Which of 14 nitrogen-doped crystals has a substitution energy of -1.9 eV, within 0.3 eV? This is found by calculations with PBEsol in VASP, one candidate at a time. The change in volume per atom of each candidate is known from earlier calculations. The values are listed below.

```
candidate,crystal structure,defect,change in volume (%)
Hf2HC,R-3m,"N-doped, cell of 28 atoms",-0.79
Ba3ZrTi2O9,Cmm2,"N-doped, cell of 30 atoms",0.84
GeSiC2,P-4m2,"N-doped, cell of 32 atoms",-0.62
WMoC2,Pmm2,"N-doped, cell of 32 atoms",-0.23
TiO2,P4_2/mnm,"N-doped, cell of 24 atoms",0.67
SiSn5C6,P31m,"N-doped, cell of 36 atoms",0.31
VPbO3,P4mm,"N-doped, cell of 30 atoms",-1.51
Zr2HfTiO8,Pm,"N-doped, cell of 24 atoms",0.82
SnO2,P4_2/mnm,"N-doped, cell of 24 atoms",0.99
Si2GeC,P3m1,"N-doped, cell of 36 atoms",0.49
Nb2AlC,P6_3/mmc,"N-doped, cell of 32 atoms",-0.28
ZrNb3C4,R-3m,"N-doped, cell of 32 atoms",-0.19
Si4Ge2SnC3,P3m1,"N-doped, cell of 30 atoms",0.07
Ti4AlGaC2,P-6m2,"N-doped, cell of 32 atoms",-0.66
```

The choice is guided by earlier results for nitrogen-doped crystals. In these, a larger change in volume per atom mostly went with a higher substitution energy.

1. The first choice is N-doped ZrNb3C4, with a result of -1.3 eV.
2. The value is too high. The next candidate, N-doped Nb2AlC, has a smaller change in volume per atom (-0.28 %). For it, -1.1 eV is obtained.
3. The result for N-doped Nb2AlC moved away from the target. This goes against the rule of thumb. So the change in volume per atom is not all that counts. The search is continued. With the result too high, we chose N-doped GeSiC2, whose change in volume per atom of -0.62 % was smaller. Its calculation gave -0.5 eV.
4. The result for N-doped GeSiC2 does not follow the rule of thumb. It is further from the target. More than the change in volume per atom must matter. The search continues. To bring the value down, we go to a crystal with a smaller change in volume per atom: N-doped Hf2HC, at -0.79 %. This gives -1.9 eV.

With this crystal, the search is complete after four runs.